**Selecting from crystals of space group R-3m that contain platinum by net spin moment per atom**

Among 11 crystals of space group R-3m that contain platinum, which has a net spin moment per atom of 1.10 μB, within 0.04 μB? To find out, we calculated the net spin moment per atom of one candidate at a time with PBE in the unnamed code. Below, the candidates are listed together with their mean nearest-neighbour distance from earlier calculations.

```
candidate,mean nearest-neighbour distance (Å)
Ni4Pt,2.499
FeNi4Pt2,2.550
FePt,2.698
K4MnPtF12,2.136
Ni3Pt,2.509
Rb4CrPtF12,2.173
K4PtMoF12,2.200
Cs4CrPtF12,2.212
CoPt,2.660
K4CrPtF12,2.143
Na4CrPtF12,2.066
```

In earlier results for crystals of space group R-3m that contain platinum, the mean nearest-neighbour distance and the net spin moment per atom mostly rise together, so that a larger mean nearest-neighbour distance goes with a larger net spin moment per atom. We use this to pick candidates. For the first candidate, Cs4CrPtF12, the calculation yields a net spin moment per atom of 0.11 μB. Too low a value calls for a larger mean nearest-neighbour distance. The next candidate is CoPt, at 2.660 Å, and it gives 1.09 μB. That matches the target of 1.10 μB, so this is the crystal sought, found after two runs.